A crystal with a chosen band gap among crystals of space group I-4m2

I ask which of 13 crystals of space group I-4m2 has a band gap of 1.132 eV, within 0.060 eV, and calculate the band gap for one candidate at a time with PBE+D3(BJ) in GPAW. The structures used here had been relaxed beforehand with PBEsol, not with the method of the calculations themselves. The mean atomic mass of each candidate is already known and is listed below.

| candidate | mean atomic mass (u) |
|---|---|
| AlGa2Sb3 | 88.62 |
| MgGaIn | 69.62 |
| AlB2Sb3 | 68.98 |
| GaIn2P3 | 65.38 |
| Ga2InSb2As | 95.45 |
| MgGaCd | 68.81 |
| Si2SnC3 | 35.15 |
| In4Te2SeS | 103.19 |
| Ga2InAs2P | 72.51 |
| SiO2 | 20.03 |
| AlB2Sb2P | 53.85 |
| Al2InAsP2 | 50.94 |
| AlIn2Sb3 | 103.65 |

Earlier results for crystals of space group I-4m2 show that those with a higher mean atomic mass mostly have a smaller band gap, and I use this to guide the choice.

1. MgGaIn comes first and gives 0.000 eV.
2. That is too low, so I turn to a crystal with a lower mean atomic mass: AlB2Sb2P, whose mean atomic mass is 53.85 u. It gives 0.000 eV.
3. Since the result lies below the target, I choose a candidate with a lower mean atomic mass. It is Si2SnC3 (35.15 u), and the result is 1.135 eV.

The search is complete after three runs, since this is the crystal sought.